Adjusting the density of SnO2 (rutile) by varying the biaxial strain in the (100) plane

To determine the biaxial strain in the (100) plane at which SnO2 (rutile) attains a density of 6.863 g/cm³, within 0.020 g/cm³, a series of HSE06 calculations was carried out in the unnamed code. Only the settings -3, -1.5, 0, +1.5 and +3 % can be examined, as the runs are restricted to these values.

At 0 %, the initial run yields 6.942 g/cm³. Because stretching a crystal usually lowers its density, a result that is too high points to the side of the range where +3 % lies, and the run at that setting gave 6.798 g/cm³.

Drawing a straight line through the last two points suggests a setting of about +1.6 %. The calculation at +1.5 %, the nearest possible value, gives 6.868 g/cm³. This lies within the tolerance, and the search ended there.

The following table gathers all of the runs described above, arranged in the order in which they were made.

| strain (%) | density (g/cm³) |
|---|---|
| 0 | 6.942 |
| 3 | 6.798 |
| 1.5 | 6.868 |